### Screening of crystals of space group I-42m for a target band gap

It was to be determined which of 12 crystals of space group I-42m has a band gap of 2.21 eV within 0.20 eV. Candidates were calculated one after the other using the unnamed plane-wave code at the r2SCAN level.

The candidates are listed below together with their formation energy, taken from earlier calculations.

| candidate | formation energy (eV/atom) |
|---|---|
| Mg2AlAgS4 | -1.3063 |
| GaTlCu2S4 | -0.5283 |
| Mg2AlAgSe4 | -1.1077 |
| KHf2BiO6 | -2.8321 |
| Al2CuAgTe4 | -0.4104 |
| Zr3SnO8 | -3.2242 |
| ZnAu2SiS4 | -0.4100 |
| Mg2AlAgTe4 | -0.7455 |
| NbCu3S4 | -0.6803 |
| Zn4TeSe2S | -0.7929 |
| Zr2HfSnO8 | -3.2340 |
| Mg2AlCuTe4 | -0.7187 |

Since, for crystals of space group I-42m, a higher formation energy has mostly been accompanied by a smaller band gap in earlier results, candidates are chosen with this in view.

The first candidate was Al2CuAgTe4, for which a band gap of 1.01 eV was obtained. The value falls short of the target. Accordingly, Mg2AlAgSe4, whose formation energy is lower at -1.1077 eV/atom, was calculated next and yielded 2.38 eV. This crystal meets the tolerance and is recorded as the result of the search, which required two runs.